Which pressure yields the wanted band gap for ZrHfO4 (Pc)

Task: find the pressure at which the band gap of ZrHfO4 (Pc) reaches 3.80 eV, within 0.03 eV. Calculations with PBEsol in GPAW answer this. The available settings are 0, 2.5, 5, 7.5 and 10 GPa, and nothing in between can be run.

Run one: 0 GPa, giving 3.73 eV. Already at an end of the range, the first run gave a value that is too low. That leaves settings on one side only. Next is 2.5 GPa, which gives 3.80 eV. With 3.80 eV, the run at 2.5 GPa meets the target. This took two runs in all.